The question addressed here is which of 12 crystals that contain carbon has a Fermi velocity of 9.82 ×10⁵ m/s, within 0.20 ×10⁵ m/s. The Fermi velocity is calculated with RPBE in VASP, one candidate at a time. The crystal structures used here had previously been relaxed with PBEsol.

The table below lists the candidates together with their mean atomic masses, which are already known.

\begin{tabular}{lrr}
\hline
candidate & structure & mean atomic mass (u) \\
\hline
TaNbCN & R3m & 74.97 \\
ZrTaC2 & R-3m & 74.05 \\
HfTaC2 & R-3m & 95.87 \\
TaC & rock salt & 96.48 \\
V2C & CdI2 type & 37.96 \\
TiTaC2 & R-3m & 63.21 \\
TaNbC2 & P-6m2 & 74.47 \\
W2C & CdI2 type & 126.56 \\
Nb2C & CdI2 type & 65.94 \\
Ti2CN & R-3m & 30.44 \\
ScTiC2 & R-3m & 29.21 \\
TiWC2 & R-3m & 63.93 \\
\hline
\end{tabular}

In earlier results for crystals that contain carbon, the mean atomic mass and the Fermi velocity mostly rise together: a higher mean atomic mass goes with a higher Fermi velocity. This is used to select candidates.

1. For ZrTaC2, the first candidate, the calculated Fermi velocity is 7.32 ×10⁵ m/s.
2. This is too low, so a crystal with a higher mean atomic mass is taken next: TaC, whose mean atomic mass is 96.48 u. It gives 9.68 ×10⁵ m/s.

This identifies the crystal sought, after two runs.